Here I determine the share of Sn replaced by Hf at which SnSe2 (single layer) reaches a lattice parameter a of 3.8728 Å, within 0.0060 Å, by calculation with PBE in SIESTA 5.4.2. For the calculations, I am limited to 0, 25, 50, 75 and 100 %.

A first run at 0 % yields 3.9045 Å. Starting from the extreme setting gave a value that is too high, so I move inward to 25 %. The result is 3.8767 Å. That is close enough to the target of 3.8728 Å, and I stop.